# Selecting one of the crystals that contain oxygen by its band gap

The search covered 11 crystals that contain oxygen, and the aim was a band gap of 5.948 eV, within 0.200 eV. The band gap was obtained for each candidate in turn with r2SCAN+D4 in the unnamed code. The table below lists the volume per atom of the candidates, taken from earlier calculations.

```
candidate   structure  volume per atom (Å³)
Zn2AlAgS3O         Cm                  17.8
SrCd2O3          Immm                  14.8
MgO         rock salt                   9.2
GaCuO2           R-3m                  10.8
Ca2SiO4        I4/mmm                  10.5
LiH3CO3        Pna2_1                   9.3
SiO2           C222_1                  14.4
ZnO               R3m                  11.7
Al4CN2O         I-42m                  10.7
H3Se2C4NO         P-1                  13.2
AlGa3O6            Cm                  10.1
```

Among crystals that contain oxygen, a larger volume per atom had mostly gone with a smaller band gap in earlier results. The choice of candidates followed this trend.

The first crystal calculated was Ca2SiO4. Its band gap came out at 4.916 eV.

The result fell short of the target, and a candidate with a smaller volume per atom was chosen, LiH3CO3 at 9.3 Å³. This gave 5.882 eV.

This crystal was therefore the one sought, and the search ended after two runs.